### A screen of crystals that contain sulfur for a chosen band gap

Among 15 crystals that contain sulfur, we looked for one with a band gap of 1.49 eV, within 0.10 eV. The band gap was calculated with AM05 in Elk 10.4.9, candidate by candidate. A prior relaxation with r2SCAN supplied the crystal structures.

The mean atomic mass was already known for every candidate. It is listed below.

```
candidate,structure,mean atomic mass (u)
MgHgS2,R3m,72.3
CdHgSeS,Pmm2,106.0
ZrTiSn2S8,C2/m,52.7
Ag6AsPS6,R3,67.5
Mg2Hg2SeS3,P3m1,78.1
Sn2TeS,P4/mmm,99.3
GeS,rock salt,52.3
Ca2SeS,P4/mmm,47.8
ZnS,zinc blende,48.7
BaTiSO2,P4/mmm,49.9
CdPbSeS,Pmm2,107.7
MgS,rock salt,28.2
TiPbSO2,P4/mmm,63.8
LaSO,Cmce,62.3
Zn3BeS4,P3m1,41.7
```

The choice followed earlier results for crystals that contain sulfur. In these, the band gap was mostly smaller where the mean atomic mass was higher. First came Zn3BeS4. Its band gap was 2.61 eV. Too high. The next candidate needed a higher mean atomic mass. MgHgS2 had 72.3 u and gave 0.77 eV. A linear estimate placed the target at a mean atomic mass of about 60.3 u. Among the remaining crystals, LaSO was closest at 62.3 u. It came out at 1.44 eV. This was the crystal we were looking for. The search stopped.